We want to find the strain along [001] under uniaxial stress at which CdTe (zinc blende) has a transverse strain of 0.37 %, give or take 0.07 %. The runs use PW91 in SIESTA. For this question the available settings are -1.6, -0.8, +0.8 and +1.6 %. Intermediate values cannot be run.

We start at +0.8 % and obtain −0.32 %. The result so far is too low, and a crystal that is stretched in one direction usually shrinks across it. On that basis the search continues with −1.6 %, which returns 0.72 %. Drawing a straight line through the last two results, we expect the target at about −0.79 %. The nearest setting we can use is −0.8 %, and it gives 0.35 %. Since this is within the tolerance, we stop here.